# Screening crystals with the wurtzite structure for a chosen maximum zone-centre phonon frequency without LO shift

Among 10 crystals with the wurtzite structure, one with a maximum zone-centre phonon frequency without LO shift of 275.3 cm⁻¹, within 20.0 cm⁻¹, is sought. Candidates are calculated one at a time with SCAN in VASP. Earlier calculations give the volume per atom of each candidate, as listed in the table below.

```
candidate  volume per atom (Å³)
CdTe                      34.89
SiC                       10.30
BP                        11.56
AlAs                      22.80
CdS                       25.25
GaAs                      22.73
AgCl                      26.36
MgO                       11.64
HgS                       25.74
GeSn                      28.77
```

Since earlier results for crystals with the wurtzite structure mostly pair a larger volume per atom with a lower maximum zone-centre phonon frequency without LO shift, the search is steered accordingly.

First, AlAs is calculated, giving 374.0 cm⁻¹. Since the result is too high, AgCl is taken next, with its larger volume per atom of 26.36 Å³. It gives 233.5 cm⁻¹. Drawn through the last two results, a straight line meets the target at a volume per atom of about 25.30 Å³. Nearest among those left is CdS, at 25.25 Å³. It yields 302.7 cm⁻¹. Too high. Moving to a larger volume per atom, the next candidate is HgS (25.74 Å³), which gives 292.6 cm⁻¹. This is the crystal in question, and no further candidates need be examined.